Which of 12 crystals that contain gallium has a band gap of 1.176 eV, within 0.100 eV? To answer this, candidates are calculated one after another with AM05 in SIESTA. The calculations used crystal structures that had been relaxed beforehand with PBE. For every candidate, the mean atomic mass is known beforehand, as shown below.

| candidate | mean atomic mass (u) |
|---|---|
| GaInTeSe (C2) | 97.78 |
| Hf4AlGa (I422) | 135.11 |
| GaSe (NiAs type) | 74.35 |
| YGa2Pt2 (I4/mmm) | 123.70 |
| GaBSbAs (Pmm2) | 69.30 |
| Al4GaP5 (I-4) | 33.25 |
| Al4Ga4AsP3N4 (R3m) | 38.17 |
| GaCuW2O8 (P2) | 52.41 |
| GaAlN2 (P3m1) | 31.18 |
| Al4GaSb5 (I-4) | 78.65 |
| Sc3AlGa2N6 (P3m1) | 32.11 |
| Al2Ga2AsP3 (Pm) | 45.16 |

The next candidate was chosen using a trend from earlier results for crystals that contain gallium: a higher mean atomic mass mostly goes with a smaller band gap.

1. For the first candidate, Al4GaP5, the result is 1.555 eV.
2. The result is above the target, so we choose a crystal with a higher mean atomic mass, namely Al2Ga2AsP3 (45.16 u). It gives 1.362 eV.
3. A linear estimate from the last two results points to a mean atomic mass of about 56.64 u. The closest remaining candidate is GaCuW2O8, with 52.41 u, which gives 0.570 eV.

To reach the target of 1.176 eV, the search rule and the values obtained so far call for a mean atomic mass in the range 45.16 u to 52.41 u. The untried candidates all lie outside this range, and for this reason no further runs were made. The best result remains that of Al2Ga2AsP3, 1.362 eV.